**Finding the biaxial strain in the (0001) plane that gives Zn2NiO3 (P-3m1) the density we want**

The question here is simple: which biaxial strain in the (0001) plane gives Zn2NiO3 (P-3m1) a density of 7.19 g/cm³, to within 0.02 g/cm³? We answer it step by step with r2SCAN+rVV10 calculations in the unnamed code. Runs are possible at -3, -2, -1 and 0 %, and at no other settings in between or beyond these.

The first run, at 0 %, gives 6.98 g/cm³. With the value currently too low, we can use the fact that stretching a crystal usually lowers its density. This points us to −2 %, which gives 7.14 g/cm³. A straight line through the last two runs reaches the target at about −2.6 %. The nearest setting available is −3 %, which gives 7.22 g/cm³. Neither −3 % nor −2 % gives a result within the tolerance, even though the target of 7.19 g/cm³ lies between them and they are adjacent settings. The closest result is 7.22 g/cm³, from −3 %. If we join the two results with a straight line, the target is reached at about −2.6 %.